Objective: the pressure at which ScB2 (P6/mmm) has a volume per atom of 9.59 Å³, to within 0.04 Å³. Method: PBEsol as implemented in VASP. Calculations are available only at the following settings: 0, 5, 10, 15 and 20 GPa.

The first run, at 15 GPa, gives 9.22 Å³. The current value is too low. Since pressure lowers the volume per atom, the next run uses 5 GPa and gives 9.62 Å³. Result: 5 GPa, giving 9.62 Å³ (target 9.59 Å³). Total: two runs. By interpolation, the setting for a value of exactly 9.59 Å³ is approximately 5.75 GPa.